Finding a crystal with a target minimum direct gap among crystals of two elements

The task is to find which of 10 crystals of two elements reaches a minimum direct gap of 1.05 eV ±0.10 eV. Candidates are run one by one with revTPSS in VASP. All structures had been relaxed with r2SCAN before these runs.

Each candidate's mean atomic mass is known in advance:

<table>
<tr><th>candidate</th><th>structure</th><th>mean atomic mass (u)</th></tr>
<tr><td>WSe3</td><td>P4/ncc</td><td>105.2</td></tr>
<tr><td>TiO2</td><td>I4_1/amd</td><td>26.6</td></tr>
<tr><td>B6O</td><td>R-3m</td><td>11.6</td></tr>
<tr><td>Ga2O3</td><td>C2/m</td><td>37.5</td></tr>
<tr><td>In2O3</td><td>C2/m</td><td>55.5</td></tr>
<tr><td>Nb2O5</td><td>Pbam</td><td>38.0</td></tr>
<tr><td>Al2O3</td><td>C2/m</td><td>20.4</td></tr>
<tr><td>SiSn</td><td>zinc blende</td><td>73.4</td></tr>
<tr><td>MgS</td><td>P6_3mc</td><td>28.2</td></tr>
<tr><td>GeC</td><td>wurtzite</td><td>42.3</td></tr>
</table>

Going by past results for crystals of two elements, those with a higher mean atomic mass mostly show a smaller minimum direct gap, and the candidate is chosen accordingly.

The first candidate is Nb2O5, with a minimum direct gap of 2.76 eV. Too high. A higher mean atomic mass should help, so SiSn (73.4 u) comes next and yields 0.79 eV. Fell short. Next, In2O3, whose mean atomic mass is lower at 55.5 u, gives 1.06 eV. This crystal fits, so the search stops.